## YScV2O8 (I-4): matching a target static permittivity by varying the biaxial strain in the (001) plane

The task was to set the biaxial strain in the (001) plane so that YScV2O8 (I-4) had a static permittivity of 20.9, within 0.2. Calculations with PBEsol in the unnamed code answered it. The available settings were -1.5, -0.75, 0, +0.75 and +1.5 %. No others could be used.

A first run at 0 % came out at 21.8. This was too high. With one run only, the direction was unknown. A run at +1.5 % gave 24.6. A straight line through the last two runs reached the target at about -0.48 %. The nearest available setting was -0.75 %. It gave 21.0. That fell within the tolerance. No further run was needed.